Picking one of the crystals that contain gallium by its bulk modulus

We search 8 crystals that contain gallium for a bulk modulus of 44.4 GPa, allowing a deviation of 3.0 GPa. The calculations, one candidate at a time, use MACE-MPA-0 in MACE 0.3.16.

For every candidate the formation energy is known from earlier calculations, and the table below summarises these values.

```
candidate   structure  formation energy (eV/atom)
GaAlSb2          P3m1                       −0.17
AlGa4As5           Cm                       −0.38
AlGa2Bi3        I-4m2                        0.03
Sc3Ga2InN6         R3                       −0.99
Sc2AlGa3N6       P31m                       −1.04
AlGa2As3           Cm                       −0.40
Ga4InAs5          R3m                       −0.31
Mn4AlGaC2       P-6m2                       −0.22
```

We can guide the search with a trend seen in earlier results for crystals that contain gallium: where the formation energy is higher, the bulk modulus is mostly lower. The calculation for Ga4InAs5, our first candidate, yields 57.6 GPa. Because the value is above the target, we look for a higher formation energy and take GaAlSb2 (−0.17 eV/atom). Its result is 51.0 GPa. A straight line through the last two results puts the target at a formation energy of about −0.03 eV/atom. Of the candidates left, AlGa2Bi3 is closest, at 0.03 eV/atom. It gives 45.0 GPa. With this result the search is over, because this crystal is the one being sought.